For SiGe (zinc blende), the share of Si replaced by Sn is varied until the volume per atom reaches 25.266 Å³ within 0.200 Å³, with each run calculated by GFN1-xTB in tblite 0.8.0. The choice is limited to 0, 25, 50 and 75 %, because runs were possible only at these settings.

At 0 %, the first calculation gives 23.139 Å³.

With the first run at the limit of the range and its value too low, only the settings on the far side were left to try. 50 % came next and gave 25.241 Å³. This is within the tolerance, so the search ended after two runs.